I search 15 crystals of the CsCl type for a bulk modulus of 62.7 GPa, allowing 7.0 GPa. One candidate at a time, I compute the bulk modulus with CHGNet 0.3.0 in the chgnet package. Here is the volume per atom of each candidate as known from earlier calculations.

\begin{tabular}{lr}
\hline
candidate & volume per atom (Å³) \\
\hline
AlCo & 11.63 \\
AlIr & 13.72 \\
AlRh & 13.57 \\
VMn & 11.92 \\
YMg & 27.50 \\
MnNi & 12.39 \\
MnAu & 16.73 \\
LaZn & 26.52 \\
AlNi & 12.02 \\
ZrV & 18.42 \\
LuMg & 25.97 \\
ZnAu & 16.30 \\
HfRu & 17.11 \\
LiPb & 22.55 \\
ScAg & 20.42 \\
\hline
\end{tabular}

Earlier results for crystals of the CsCl type show that those with a larger volume per atom mostly have a lower bulk modulus. I use this to choose the next candidate. For LuMg, my first candidate, I obtain 54.6 GPa. Too low. I move to a smaller volume per atom and choose LiPb (22.55 Å³), which gives 31.7 GPa. With LiPb I went further from the target, contrary to the rule of thumb. The volume per atom alone does not decide the matter, and I go on. Since that falls short, I pick ScAg, with the smaller volume per atom of 20.42 Å³. Its result is 63.5 GPa. This is the crystal I was looking for, found after three runs.